Target: a minimum direct gap of 1.15 eV, within 0.01 eV, for ZrS2 (single layer). Setting varied: biaxial strain in its plane. Method: PBEsol in VASP 6.6.1. Only the settings -1.5, 0, +1.5 and +3 % can be computed.

The search starts at 0 %, which gives 1.13 eV. Below the target, and with one run the way to go is unclear. The run at +1.5 % gives 1.08 eV. The step took the value away from the target. Going to −1.5 % instead gives 1.16 eV. This is within the tolerance, so the search ends. Between the runs, interpolation gives about −1.00 % for a value of exactly 1.15 eV.